**Identifying a crystal among crystals that contain oxygen with a required density**

Which of 11 crystals that contain oxygen has a density of 3.21 g/cm³, within 0.10 g/cm³? The density is calculated for one candidate at a time with PBEsol in GPAW 26.7.0.

The mean atomic mass of each candidate is already known and is listed below.

```
candidate,structure,mean atomic mass (u)
SrCaScVO6,I-4,32
BaSrTi2O6,R3m,42
TaNbO5,Cmcm,51
HfGeO4,I-4m2,53
ScAlBi2O6,P-6m2,59
GeO2,I4_1/amd,35
CdGeO3,R-3c,47
Sr2CuSO6,I4/m,37
La2LuScO6,P-6m2,59
VPbCO,P3m1,72
TiSi2GeN4O2,P1,26
```

Earlier results for crystals that contain oxygen show that those with a higher mean atomic mass mostly also have a higher density. This relation guides the choice of the next candidate. For the first candidate, ScAlBi2O6, the density comes out as 7.12 g/cm³. The value lies above the target. Moving to a lower mean atomic mass, the next choice is TiSi2GeN4O2 (mean atomic mass: 26 u), with the result 3.23 g/cm³. This candidate satisfies the target within the tolerance, which completes the search after two runs.